The question for Li7AuO4 (R-3m) is which pressure gives an effective hole mass of 1.88 mₑ within 0.03 mₑ. Runs with PBE in VASP 6.6.1 settle it. Runs are possible only at 0, 4, 8 and 16 GPa, so the answer is limited to these settings.

At 4 GPa, the first result is 2.06 mₑ. The first value is too high, and one point gives no direction. The run at 8 GPa returns 1.87 mₑ. With this, the target is met and the search is complete.